We screen 8 crystals that contain gallium for a Fermi velocity of 8.5 ×10⁵ m/s, with a tolerance of 0.2 ×10⁵ m/s. Each calculation uses r2SCAN in GPAW and treats a single candidate. Structural relaxation preceded these calculations and used PBE+D3(BJ). We list the candidates together with their known mean atomic masses.

| candidate | mean atomic mass (u) |
|---|---|
| GaSe (zinc blende) | 74 |
| GaS (rock salt) | 51 |
| GaSe (rock salt) | 74 |
| GaS (NiAs type) | 51 |
| GaS (zinc blende) | 51 |
| GaCuO2 (P4mm) | 41 |
| GaAuSe2 (P3m1) | 106 |
| GaAuSeS (P3m1) | 94 |

Previous results on crystals that contain gallium indicate that the Fermi velocity is mostly lower where the mean atomic mass is higher. The search relies on this trend. Our first candidate, GaAuSe2, yields 2.6 ×10⁵ m/s. This falls short of the target. The next candidate has a lower mean atomic mass. We choose GaS (rock salt), with 51 u, which yields 8.4 ×10⁵ m/s. It matches 8.5 ×10⁵ m/s within the tolerance. The search ends after two runs.